The task is to find the pressure that brings the lattice parameter c of LiTaAuCl6 (R3) to 17.2141 Å. A deviation of up to 0.0300 Å is accepted. We use rev-vdW-DF2 in VASP. The calculations can be done at 0, 0.5, 1 and 1.5 GPa only.

The search begins at 0 GPa, with a result of 17.4222 Å. A value that is too high calls for a change of setting. Since pressure usually shortens the lattice parameters, the change went toward 1 GPa. This gave 17.0374 Å. A linear estimate from the last two runs points to about 0.54 GPa. We run the closest setting, 0.5 GPa, and get 17.2106 Å. This is within the tolerance, and the search ends.